The Fermi velocity of HfTaC2 (R-3m) as a function of the biaxial strain in the (10-10) plane

We seek the biaxial strain in the (10-10) plane at which HfTaC2 (R-3m) attains a Fermi velocity of 7.869 ×10⁵ m/s, within 0.008 ×10⁵ m/s, using r2SCAN calculations in VASP. Calculations are, however, available only at -3, -2, -1 and 0 %, so the answer must be drawn from these settings alone.

The first run, at -2 %, gives 7.920 ×10⁵ m/s.
The result lies above the target, but one run cannot indicate the direction to move. A second run at -1 % gives 7.868 ×10⁵ m/s.
With the target met to within the tolerance, nothing further is required.
The runs, interpolated, suggest that 7.869 ×10⁵ m/s itself corresponds to approximately -1.02 %.